The aim of this part is to find the biaxial strain in the (010) plane at which the band gap of ScInCu2O4 (C2/m) reaches 3.042 eV, to within 0.020 eV, using PBE0 calculations in VASP 6.6.1. The geometries were not relaxed as part of these calculations, but had been relaxed beforehand with r2SCAN. Only the settings 0, +1, +2 and +3 % were available for the runs.

The search begins at +2 %, where the result is 3.099 eV.

Since the value is too high and a single run cannot tell which direction to move in, a second run at +3 % was needed, and it gives 3.005 eV.

Neither +2 % nor +3 % meets the tolerance, although the target of 3.042 eV lies between their results and the two settings are neighbours. The closest result is 3.005 eV, from +3 %. Drawing a straight line between both results gives about +2.6 % for the target.